### Crystals of four elements: locating a target longitudinal speed of sound

Problem: find one of 9 crystals of four elements with a longitudinal speed of sound of 5.0 km/s, allowing 0.1 km/s. Calculations use PBE in the unnamed code, one candidate at a time. The mean atomic mass is already known for each candidate:

| candidate | mean atomic mass (u) |
|---|---|
| Ti8Mn4Be3Os (Pm-3m) | 51.2 |
| ScAl3Ga2N6 (P3m1) | 29.1 |
| CaMgHf2P4 (P4/mmm) | 68.2 |
| Be3Cd3Se5S (P3m1) | 65.9 |
| CuAg3SO (R3m) | 72.5 |
| ZrTiPb2O6 (I4mm) | 64.9 |
| Al2Ga2SbAs3 (Pm) | 67.5 |
| Mg3CdSeS3 (Amm2) | 45.1 |
| ZnInTlO4 (R3m) | 64.1 |

In earlier results for crystals of four elements, crystals with a higher mean atomic mass mostly have a lower longitudinal speed of sound. This rule, which applies to crystals of four elements, directs the search. A first calculation, for Be3Cd3Se5S, yields a longitudinal speed of sound of 4.2 km/s. This is too low, so a crystal with a lower mean atomic mass is tried next: ZnInTlO4, whose mean atomic mass is 64.1 u. It gives 4.7 km/s. The result falls short of the target. We therefore choose Mg3CdSeS3, whose mean atomic mass is lower (45.1 u), and obtain 5.0 km/s. This crystal is the one sought, and the search ends.